Using r2SCAN+rVV10 in VASP, the minimum direct gap of 11 crystals that contain niobium is calculated one candidate at a time until one lies within 0.100 eV of 1.562 eV. Values of the formation energy for all candidates were available from earlier calculations and are collected below.

| candidate | formation energy (eV/atom) |
|---|---|
| ScNbPb2O6 (Pmm2) | -2.6028 |
| NbSn2BiO6 (R3) | -1.8532 |
| NbFeSb (half-Heusler) | -0.2740 |
| NbBiC2 (R3m) | 0.7142 |
| Na2TaNbO6 (R3) | -2.8343 |
| Na2TaNbO6 (C2) | -2.8267 |
| NbFeBi (half-Heusler) | 0.1399 |
| Li2NbSbO6 (R-3) | -2.3431 |
| NbFeP (half-Heusler) | -0.6449 |
| NbTl3P2Cl2 (Fmm2) | -0.5152 |
| Li2TaNbO6 (C2) | -2.8799 |

Since earlier results for crystals that contain niobium mostly pair a higher formation energy with a smaller minimum direct gap, the candidates are chosen accordingly. For the first candidate, NbSn2BiO6, the minimum direct gap comes out as 2.573 eV. Being above the target, this calls for a higher formation energy. NbFeP, at -0.6449 eV/atom, gives 1.480 eV. This result lies within the tolerance, so this crystal is the one looked for.